Finding a crystal with a given formation energy among crystals that contain tantalum

Using the unnamed code with PBE, we calculate the formation energy of 11 crystals that contain tantalum one at a time, until one reaches −0.563 eV/atom within 0.030 eV/atom. Known values of mean atomic mass for all candidates:

```
candidate            mean atomic mass (u)
TiTaSi4 (F222)                      56.86
TaNbAl4Co6 (Pmm2)                   61.28
TaZn2Ru (Heusler)                  103.19
TaMo5N6 (Cm)                        62.06
TaZn2 (cubic Laves)                103.90
YTaO4 (P-4m2)                       55.64
HfTaCN (Pmm2)                       96.36
TaWCN (Pmm2)                        97.70
Zr3Ta2C5 (R-3m)                     69.56
TiTaNbSi6 (P2)                      54.47
Hf9Ta3In10 (C2/m)                  149.88
```

The choice is guided by earlier results for crystals that contain tantalum: where the mean atomic mass is higher, the formation energy is mostly higher as well.

For YTaO4, the first candidate, the result is −3.027 eV/atom. With the result too low, we turn to Hf9Ta3In10, which has a higher mean atomic mass (149.88 u). Result: −0.055 eV/atom. With the result too high, we turn to TaZn2, which has a lower mean atomic mass (103.90 u). Result: −0.081 eV/atom. Too high. Moving to a lower mean atomic mass, we try HfTaCN (96.36 u) and get −0.699 eV/atom. A straight line through the last two results puts the target at a mean atomic mass of about 98.02 u. Of the candidates left, TaWCN comes nearest with 97.70 u, and it gives −0.570 eV/atom. That matches the target of −0.563 eV/atom, and the search among crystals stops here.